Target for Ta2PdS6 (single layer): a work function of 5.819 eV, within 0.005 eV. I vary the biaxial strain in its plane and calculate each setting with LDA in GPAW. I can only run the calculations at 0, +0.8, +1.6 and +3.2 %.

I start at 0 %, which gives 5.722 eV. Result of the first run too low, and that run used the extreme setting at its end of the range. So I can only move one way. +1.6 % gives 5.760 eV. Drawing a straight line through the last two results, I expect the target near +4.08 %. I run the closest setting, +3.2 %, and get 5.816 eV. This is close enough to 5.819 eV, and the search ends.